The target is a mean nearest-neighbour distance of 2.670 Å for TaSnSe4 (P-3m1), within 0.002 Å, and the setting to find is the biaxial strain in the (0001) plane. The runs used PBE+D3(BJ) in VASP. Settings other than -3, -1.5, 0, +1.5 and +3 % cannot be run.

The first run, at 0 %, gives 2.656 Å. The value so far is too low. Since stretching a crystal usually moves its atoms apart, the next run was +1.5 %, which gave 2.669 Å. That is within the tolerance of the target, so the search ends here.